**Finding a crystal with a given maximum zone-centre phonon frequency without LO shift among crystals of space group Pm-3m**

Among 12 crystals of space group Pm-3m, we looked for a crystal whose maximum zone-centre phonon frequency without LO shift came to 495.5 cm⁻¹, to within 20.0 cm⁻¹, running HSE06 in the unnamed code for one candidate at a time.

The table below gave the bulk modulus for every candidate, taken from earlier calculations.

| candidate | bulk modulus (GPa) |
|---|---|
| MgSc3O | 90.90 |
| Y3MgN | 76.47 |
| HfTa3CN3 | 340.73 |
| Sc3ZnO | 107.06 |
| TaV3C4 | 339.70 |
| Zr3HfCN3 | 269.53 |
| La3InO | 70.78 |
| HfIn3N4 | 185.61 |
| Ba3GaO | 34.08 |
| Pd3RuSi8 | 157.51 |
| Y3MgO | 73.26 |
| ZrV3C4 | 298.05 |

The choice was guided by earlier results for crystals of space group Pm-3m, where those with a higher bulk modulus mostly also had a higher maximum zone-centre phonon frequency without LO shift.

The search began with Ba3GaO, at 160.5 cm⁻¹. Since the result was below the target, we moved to a higher bulk modulus and took HfIn3N4 (185.61 GPa), which gave 490.2 cm⁻¹. That matched the target of 495.5 cm⁻¹, and the search ended after two runs.